**Which share of In replaced by Al gives GaIn3TeSe3 (Cm) the maximum zone-centre vibration frequency we want**

This search looks for the share of In replaced by Al that gives GaIn3TeSe3 (Cm) a maximum zone-centre vibration frequency of 353 cm⁻¹, within 7 cm⁻¹. All runs use PBE+D3(BJ) in the unnamed plane-wave code. Only a fixed set of settings is available for runs, namely 0, 33.3, 66.7 and 100 %.

Our first run is at 0 %, with a result of 248 cm⁻¹. With the first run at one end of the range and its value too low, the remaining choices all lie on one side. Running 66.7 % gives 370 cm⁻¹.

Since the target falls between 0 % and 66.7 %, the next run is at 33.3 %, in between. The result is 353 cm⁻¹. With that, the result is inside the tolerance and no further runs are needed.